Among 10 crystals of space group I-4m2, the workflow seeks one with a maximum zone-centre phonon frequency without LO shift within 20.00 cm⁻¹ of 359.81 cm⁻¹, calculating the maximum zone-centre phonon frequency without LO shift with PET-OMat-S in UPET for one candidate at a time.

The following bulk moduli come from earlier calculations on the candidates.

```
candidate,bulk modulus (GPa)
AlIn2P3,66.05
AlGa2In2As5,55.64
La2Ga5In5Co,42.53
Ga2BAsP2,89.71
GaIn2As3,51.54
Si6SnC7,191.66
ZrTaCoSi2,164.18
CaMnFeP2,83.09
Al3PN2,139.55
NbSi4C5,196.70
```

For crystals of space group I-4m2, the maximum zone-centre phonon frequency without LO shift is mostly higher where the bulk modulus is higher, according to earlier results. The next candidate is chosen on this basis.

First, Ga2BAsP2 is calculated. Its maximum zone-centre phonon frequency without LO shift is 621.96 cm⁻¹. This is too high, so the next candidate has a lower bulk modulus: GaIn2As3, with 51.54 GPa. It gives 228.95 cm⁻¹. Linear estimate: bulk modulus of about 64.25 GPa. Nearest remaining candidate: AlIn2P3 (66.05 GPa), giving 399.40 cm⁻¹. A straight line through the last two results puts the target at a bulk modulus of about 62.68 GPa. Of the remaining candidates, AlGa2In2As5 comes nearest (55.64 GPa) and gives 346.83 cm⁻¹. This is the crystal being looked for. The search ends after four runs.